**Screening of films with (100) faces that contain selenium for a target ionisation energy**

From a set of 9 films with (100) faces that contain selenium, a crystal with an ionisation energy of 5.885 eV, within 0.080 eV, is to be found by successive HSE06@PBE calculations with GPAW 26.7.0. The crystal structures had been relaxed beforehand with PBEsol.

Values of the band gap from earlier calculations are given below for all candidates.

| candidate | crystal structure | film | band gap (eV) |
|---|---|---|---|
| Zn3Se2S(100) | Cmc2_1 | 5.9 Å | 3.6 |
| Bi2Se3(100) | Pnma | 5.8 Å | 1.5 |
| Hf3Se2O4(100) | – | 8 Å, Se at the surface | 1.7 |
| Zn3Te2Se(100) | Imm2 | 6.3 Å | 2.5 |
| Pb5Te2Se3(100) | C2/m | 12.7 Å | 1.4 |
| SnPb3Te2Se2(100) | C2/m | 14.4 Å | 0.6 |
| Zn2TeSe(100) | Pmn2_1 | 4.1 Å | 3.6 |
| ZrSe2(100) | Pca2_1 | 13.3 Å | 1.7 |
| Nb2SeCO2(100) | P2_1 | 5.4 Å | 1.9 |

Among films with (100) faces that contain selenium, a higher ionisation energy has mostly been found together with a larger band gap in earlier work. The selection is guided accordingly.

1. For Zn3Se2S(100), chosen as the starting candidate, the ionisation energy is found to be 6.809 eV.
2. Since this result is too high, a crystal with a smaller band gap is selected next: Zn3Te2Se(100), with 2.5 eV, which gives 5.886 eV.

The target of 5.885 eV is thus met by this crystal, and no further candidates were examined.